Dependence of the pressure of Cu3SbS4 (I-42m) on uniaxial strain along z

This section determines the uniaxial strain along z at which the pressure of Cu3SbS4 (I-42m) reaches 0.5 GPa, within 0.1 GPa. The question is answered by calculations with PBEsol in the unnamed code. Results can be obtained at -3, -2.25, -1.5 and -0.75 %, and at no other settings.

A first calculation is carried out at -3 % and returns 2.6 GPa. The result so far is too high. The relation that stretching a crystal lowers the pressure in it determines the side on which the search continues, and the calculation at -2.25 % yields 1.9 GPa. According to a linear estimate from the last two runs, the target lies at about -0.75 %. The calculation is carried out at -0.75 %, the nearest available setting, and produces 0.6 GPa. The target is thereby reached within the tolerance, and the search closes after three runs.